The goal is an electron affinity of 2.67 eV for AlN (P6_3/mmc), give or take 0.02 eV. The question is what thickness of a film with (11-20) faces gets there. We use PBEsol calculations in Quantum ESPRESSO to find out. Runs were possible at a fixed set of settings only. These were 6.6, 9.9, 13.2 and 16.5 Å.

A first calculation at 6.6 Å gives 2.88 eV. The first run sat at one end of the range of settings, and its value was too high. That leaves only settings on one side. The next run uses 13.2 Å. It gives 2.58 eV.

The runs at 6.6 Å and 13.2 Å bracket the target. The next run is at 9.9 Å, between them. The result is 2.67 eV. The target is reached, and the search ends after three runs.

For reference, the table shows each run from the search above, in the order they were made.

| thickness (Å) | electron affinity (eV) |
|---|---|
| 6.6 | 2.88 |
| 13.2 | 2.58 |
| 9.9 | 2.67 |